Which strain along [010] under uniaxial stress brings Ta2NbN3 (Imm2) to the wanted density?

At which strain along [010] under uniaxial stress does the density of Ta2NbN3 (Imm2) come to 12.97 g/cm³, within 0.01 g/cm³? We run PBEsol calculations in VASP to find out. We restrict the search to -2.25, -1.5, -0.75 and 0 %, since the setup allows runs at these settings only.

The first run, at 0 %, gives 12.91 g/cm³. The result so far is too low. Since stretching a crystal usually lowers its density, the search moves to -0.75 %, which gives 12.97 g/cm³. This is within the tolerance, so the search ends.